A mean nearest-neighbour distance of 1.935 Å, to within 0.040 Å, is wanted from among 9 crystals of space group C222. The mean nearest-neighbour distance is worked out in SevenNet with SevenNet-0, one crystal at a time.

Each candidate's mean atomic mass is known beforehand. The values are as follows.

| candidate | mean atomic mass (u) |
|---|---|
| AlGa2In3Sb6 | 103 |
| HfV3Si4Ge4 | 61 |
| Ti3VO8 | 27 |
| ZrSi2O6 | 27 |
| ZrHfNb2O8 | 49 |
| Ti2GeO6 | 29 |
| MgZn3Cd2O6 | 45 |
| ZrGe2O6 | 37 |
| Li4AuPd3Pb4 | 114 |

Among crystals of space group C222, a higher mean atomic mass has mostly gone with a larger mean nearest-neighbour distance in earlier results. The search uses this as a guide, within crystals of space group C222. HfV3Si4Ge4 is calculated first and gives 2.570 Å. Too high. The next candidate should have a lower mean atomic mass, so Ti3VO8 (27 u) is tried. It gives 1.938 Å. This is the crystal in question, and the search ends.